## Finding the biaxial strain in its plane that gives HfSeS (single layer) a chosen minimum direct gap

At which biaxial strain in its plane does the minimum direct gap of HfSeS (single layer) reach 0.871 eV, within 0.020 eV? We answer this with LDA calculations in GPAW 26.7.0. Before these calculations, we relax the crystal structures with r2SCAN. The setting must come from the list -1, 0, +1 and +2 %, as these are the only values at which a run is possible.

At 0 %, the starting point, the calculation yields 0.747 eV. We are below the target but cannot yet tell which way to move, so we calculate at -1 % as well. This gives 0.619 eV.

A straight line through the last two runs reaches the target at about +1.0 %. The nearest available setting is +1 %, and it gives 0.865 eV. The result is close enough to the target of 0.871 eV, so no further run is needed.